**Crystals of space group P6_222 that contain boron selected by their formation energy**

One by one, 13 crystals of space group P6_222 that contain boron are calculated with PBE in VASP, with the goal of finding a formation energy of -0.384 eV/atom within 0.030 eV/atom.

The following table gives the mean atomic mass, already available for all candidates.

| candidate | mean atomic mass (u) |
|---|---|
| LaMg2B | 49.6 |
| LaPt2B | 135.0 |
| MgNiB | 31.3 |
| YFe2B | 52.9 |
| LaCo2B | 66.9 |
| LuNi2B | 75.8 |
| LaZn2B | 70.1 |
| LaNi2B | 66.8 |
| LaAl2B | 50.9 |
| LuCo2B | 75.9 |
| TmCr2B | 70.9 |
| YNi2B | 54.3 |
| MgMnB | 30.0 |

Within crystals of space group P6_222 that contain boron, earlier results link a higher mean atomic mass to a lower formation energy in most cases, which offers a guide for the search.

Starting with MgMnB, we obtain a formation energy of -0.024 eV/atom.

Since the value is too high, we move to a crystal with a higher mean atomic mass, namely LaNi2B at 66.8 u. Its result is -0.372 eV/atom.

The search thus ends with this crystal, which matches the target of -0.384 eV/atom within the tolerance. In total it took two runs.